Our goal is a crystal with a lattice parameter a of 8.08 Å, allowing 0.06 Å either way. There are 9 crystals of space group Fm-3m that contain fluorine to choose from, and each calculation, done with r2SCAN in the unnamed code, covers one of them.

For every candidate the mean atomic mass is already known. Here it is:

| candidate | mean atomic mass (u) |
|---|---|
| Zr3PbO4F6 | 47 |
| MgMnF6 | 24 |
| PbF3 | 66 |
| K2NaAlF6 | 24 |
| GeF3 | 32 |
| SrGeF6 | 34 |
| SnF3 | 44 |
| Cs2ZrF6 | 52 |
| SiF3 | 21 |

Earlier results for crystals of space group Fm-3m that contain fluorine show that those with a higher mean atomic mass mostly have a larger lattice parameter a. We use this to guide the choice.

We start with SiF3, which gives 7.78 Å. This is too low, so a crystal with a higher mean atomic mass is chosen next: MgMnF6, with a mean atomic mass of 24 u. It gives 7.55 Å. The result for MgMnF6 moved away from the target, against the rule of thumb. So the mean atomic mass is not all that counts here. Being below the target, the result points to a higher mean atomic mass. For GeF3 (mean atomic mass 32 u), the calculation gave 8.05 Å. This crystal fits the target, and the search is done.